We screen 8 crystals of three elements for a formation energy of -0.83 eV/atom, within 0.06 eV/atom, calculating one candidate after another with PBEsol in VASP. For all candidates, the mean atomic mass is known beforehand:

```
candidate	structure	mean atomic mass (u)
InCuSe2	I-42d	84.1
Ta2Co9W	R3m	89.7
ZnPdO2	R-3m	50.9
ZrMoH	Amm2	62.7
ZrSeO	I-4m2	62.1
LaZnPt2	P4/mmm	148.6
ZrMoSi	Fmmm	71.8
LuNbO4	I4_1/a	55.3
```

Earlier results for crystals of three elements show that those with a higher mean atomic mass mostly have a higher formation energy, which guides the choice.

InCuSe2 comes first and gives -0.41 eV/atom. The result is too high. Next is ZrMoSi, whose mean atomic mass is lower (71.8 u), giving -0.57 eV/atom. A linear estimate from the last two results gives a mean atomic mass of about 51.8 u. The closest remaining candidate, ZnPdO2 at 50.9 u, yields -0.81 eV/atom. The result is within tolerance, and the search ends with this crystal after three runs.